Among 14 crystals of space group P3m1, we seek a crystal whose entropy at 298 K equals 40.99 J/(K·mol of atoms) to within 0.70 J/(K·mol of atoms). Candidates are calculated one after the other with PET-OMAD-S, using UPET.

The mean nearest-neighbour distance of each candidate is known from earlier calculations and is listed in the following table.

\begin{tabular}{lr}
\hline
candidate & mean nearest-neighbour distance (Å) \\
\hline
AlGa3P4 & 2.3556 \\
Al2BAs3 & 2.2654 \\
Al2BSb3 & 2.4658 \\
InBP2 & 2.1214 \\
GaAlAs2 & 2.4538 \\
Al2SbP & 2.4513 \\
Al3AsP2 & 2.3815 \\
BaGaSnH & 2.2031 \\
In2PN & 2.2675 \\
MgZnSe2 & 2.4738 \\
B2PN & 1.6842 \\
In4SbAs3 & 2.6614 \\
Al2BP3 & 2.1693 \\
Ga2InP3 & 2.3831 \\
\hline
\end{tabular}

Among crystals of space group P3m1, a larger mean nearest-neighbour distance has mostly gone with a higher entropy at 298 K in earlier results, and the choice is made accordingly.

1. Starting with Al3AsP2, one obtains 23.86 J/(K·mol of atoms).
2. Since the value is too low, the search moves to a larger mean nearest-neighbour distance and takes In4SbAs3 (2.6614 Å), which yields 41.23 J/(K·mol of atoms).

This crystal is therefore the one sought, and the search ends.